Task: determine the biaxial strain in the (100) plane for which the volume per atom of Pb2TeSe (Pmc2_1) equals 31.97 Å³ to within 0.09 Å³, using PBEsol calculations in VASP. The available settings are -1.5, 0, +1.5 and +3 %. Runs cannot be performed anywhere else.

We start at 0 % and obtain 31.29 Å³. So far the result is too low, and stretching a crystal usually gives it more volume. This points to +3 %, where we obtain 32.54 Å³. A straight line through the two latest results meets the target near +1.6 %, so the next run is at +1.5 %: 31.91 Å³. This is within the tolerance of the target, so the search ends here.

Below is a summary of every run, listed in the order in which it was done.

```
strain (%),volume per atom (Å³)
0,31.29
3,32.54
1.5,31.91
```